# In search of the right biaxial strain in the (001) plane: the volume per atom of MgF2 (rutile)

At which biaxial strain in the (001) plane does the volume per atom of MgF2 (rutile) reach 11.034 Å³, within 0.030 Å³? Calculations with PBE in VASP are used to answer this question. Within this study, a crystal can be computed at -1.6, -0.8, 0, +0.8 and +1.6 % only.

Starting at -0.8 % gives a value of 11.155 Å³.
It is well established that stretching a crystal usually gives it more volume. As the current result was too high, the setting -1.6 % was the sensible next choice, and it returned 11.034 Å³.
That is close enough to the target of 11.034 Å³, so the search stops after two runs.